**Volume per atom across crystals that contain tin: finding a suitable candidate**

We look among 11 crystals that contain tin for one with a volume per atom of 29.20 Å³, to within 0.80 Å³. Each candidate is calculated separately with MACE-MPA-0 in MACE. We already have the mean atomic mass for all candidates, as listed here.

| candidate | structure | mean atomic mass (u) |
|---|---|---|
| Si6Ge2SnC3 | Cm | 39.04 |
| TiSn3O8 | R-3 | 44.33 |
| ZrSi4SnC4 | Imm2 | 37.03 |
| Mn6GeSnC2 | P4/mmm | 54.50 |
| SnPbTe2 | R-3m | 145.28 |
| SrInSn | Pnma | 107.05 |
| CoCu2SnSe4 | Fmm2 | 77.58 |
| Sn5C | P3m1 | 100.93 |
| ZrSnH4 | R-3m | 35.66 |
| SnSO | P2_13 | 55.59 |
| Ba2Sr2Si5Sn3 | Cm | 78.87 |

We rely on a trend seen earlier for crystals that contain tin: where the mean atomic mass is higher, the volume per atom is mostly larger as well. This helps decide which candidate comes next.

The calculation for CoCu2SnSe4, our first candidate, returns 22.97 Å³.

That is below the target, so the next candidate should have a higher mean atomic mass: Sn5C, whose mean atomic mass is 100.93 u. It gives 28.83 Å³.

That result is within the tolerance, so this crystal is the one sought.